To find the strain along [110] under uniaxial stress that brings the band gap of LiZnP (half-Heusler) to 1.215 eV within 0.005 eV, runs with PBE in GPAW with local orbitals are made at several settings. Prior to the calculations, PBEsol was used to relax the crystal structures. Runs could be performed at 0, +0.75, +1.5 and +2.25 % and at no other settings.

At +1.5 %, the first run yields 1.253 eV. Too high as it stands, the result leaves the direction open, so the next run is placed at +0.75 %. It gives 1.289 eV. The last two runs, joined by a straight line, point to about +2.29 %. The closest available setting, +2.25 %, gives 1.216 eV. Since this is within the tolerance of the target value, the search was complete after three runs.